The task is to find which of 10 crystals of space group I4/mmm has a mean nearest-neighbour distance of 2.43 Å, within 0.02 Å. For this, the mean nearest-neighbour distance of one candidate after another is calculated with PET-OMAD-S+D3(BJ), using UPET 0.3.1. The following table lists the mean atomic mass of each candidate, which is already known.

```
candidate      mean atomic mass (u)
Nb2PbBi2O9                    68.21
Cs2NaLaBr2Cl4                 72.93
NaLi4F5                       14.57
Y2ScInN4                      49.20
Sc2GaN3                       33.61
Al2Fe                         36.60
Ba2PbO4                       77.98
Ca2GeO4                       30.97
Mg3ZnO4                       25.29
Li2MgSb2O7                    32.81
```

In earlier results for crystals of space group I4/mmm, crystals with a higher mean atomic mass mostly showed a larger mean nearest-neighbour distance. Candidates are therefore picked with this trend in mind.

To begin with, the mean nearest-neighbour distance of Cs2NaLaBr2Cl4 is calculated. It is 2.91 Å. This result is too high, so a crystal with a lower mean atomic mass is chosen next: Al2Fe, whose mean atomic mass is 36.60 u. It gives 2.44 Å. With this crystal the target is reached, so no further candidates need to be calculated.